WMoSe3S (P3m1): control of the minimum direct gap by variation of the biaxial strain in the (0001) plane

The question addressed here is which biaxial strain in the (0001) plane yields a minimum direct gap of 1.49 eV for WMoSe3S (P3m1), within 0.03 eV. It is answered by PBE+D3(BJ) calculations in GPAW 26.7.0. Only the settings -3, -1.5, 0, +1.5 and +3 % could be sampled in the runs.

The search is started at 0 %, which yields 1.26 eV.

This value is too low. Since a single run does not show in which direction the setting must be changed, a second calculation is performed at -3 %, which gives 1.50 eV. This result meets the target within the tolerance. The search was accordingly concluded, two runs having been made in all.